Calculations with PBE in CP2K were made, one candidate at a time, to find which of 10 crystals of space group C222 had a volume per atom of 13.6 Å³ within 0.4 Å³. The candidates, with their mean atomic mass as already known:

| candidate | mean atomic mass (u) |
|---|---|
| Al8Cu3Ir | 49.9 |
| Zr2HfSnO8 | 50.6 |
| Si2SnO6 | 30.1 |
| AuHgPb8 | 205.5 |
| ZrNb3O8 | 41.5 |
| GeC2O6 | 21.4 |
| TiMo2Si6 | 45.4 |
| GePb2O6 | 64.8 |
| Zr3HfS8 | 59.1 |
| Al8CoNiIr2 | 59.8 |

Previous results for crystals of space group C222 indicated that the volume per atom mostly rose with the mean atomic mass, those with a higher mean atomic mass having a larger volume per atom. The search followed this.

The search began with Al8Cu3Ir, which gave 15.3 Å³. The value was above the target. A lower mean atomic mass was needed, and ZrNb3O8, at 41.5 u, gave 12.9 Å³. The value was below the target. A higher mean atomic mass was needed, and TiMo2Si6, at 45.4 u, gave 13.7 Å³. Its result matched 13.6 Å³ within the tolerance, which made it the crystal looked for.